For ZrNbN2 (P-6m2), the strain along [11-20] under uniaxial stress is varied until the density is within 0.007 g/cm³ of 7.611 g/cm³. All runs use PBE in Quantum ESPRESSO. Calculations are available only at 0, +1.2, +2.4 and +3.6 %.

The first run, at 0 %, gives 7.753 g/cm³. The current value is too high. Since stretching a crystal usually lowers its density, the next setting is +1.2 %, which gives 7.704 g/cm³. A straight line through the last two runs reaches the target at about +3.5 %. The nearest available setting is +3.6 %, which gives 7.607 g/cm³. With 7.607 g/cm³ at +3.6 %, the target of 7.611 g/cm³ is met after three runs.